**Value of the share of Se replaced by S for a chosen lattice parameter b in TaNbW2Se8 (Pmm2)**

For TaNbW2Se8 (Pmm2), the share of Se replaced by S is sought at which the lattice parameter b comes to 12.40 Å within 0.05 Å. The runs use PBE+D3(BJ) in GPAW 26.7.0. Calculations are available only at the following settings: 0, 25, 62.5, 87.5 and 100 %.

At 25 %, the first run yields 12.54 Å. This is too high, and one run does not show which way to go. A second run at 87.5 % gives 12.09 Å. By a linear estimate, the target lies at about 44 %. The next run uses the nearest available setting, 62.5 %, and gives 12.29 Å. No available setting meets the target of 12.40 Å. The results for the neighbouring settings 25 % and 62.5 % bracket it, but neither lies within the tolerance. The closest is 62.5 %, with 12.29 Å. A straight line between the two results reaches the target at about 46 %.